Screening of crystals that contain zinc for a given band gap

This search aims to identify, among 10 crystals that contain zinc, one whose band gap equals 1.249 eV within 0.050 eV. The band gap of each candidate is computed individually with rVV10 in VASP 6.6.1.

The formation energy of each candidate is known from earlier calculations and is listed below.

\begin{tabular}{lrr}
\hline
candidate & structure & formation energy (eV/atom) \\
\hline
ZnSnSeS & Pmc2\_1 & -0.507 \\
ZnCuO2 & P4mm & -0.877 \\
Zn2HgS3 & P1 & -0.519 \\
ZnSn3O4 & P4mm & -1.371 \\
MgZn3O4 & R-3m & -1.831 \\
ZnHgSn2Se4 & P4/nmm & -0.136 \\
ZnHg2S3 & P1 & -0.346 \\
Zn2SiGeSe6 & R3 & -0.269 \\
ZnSiSe3 & R-3 & -0.307 \\
ZnSnS2 & Pm & -0.596 \\
\hline
\end{tabular}

Among crystals that contain zinc, earlier results indicate that a higher formation energy mostly goes with a smaller band gap. The search uses this as a guide.

1. The first candidate is ZnSnS2, with a calculated band gap of 0.000 eV.
2. To bring the result up, a candidate with a lower formation energy is needed. The next calculation is for MgZn3O4, with a formation energy of -1.831 eV/atom, and gives 1.290 eV.

This lies within the tolerance, and the crystal is accordingly the one being looked for.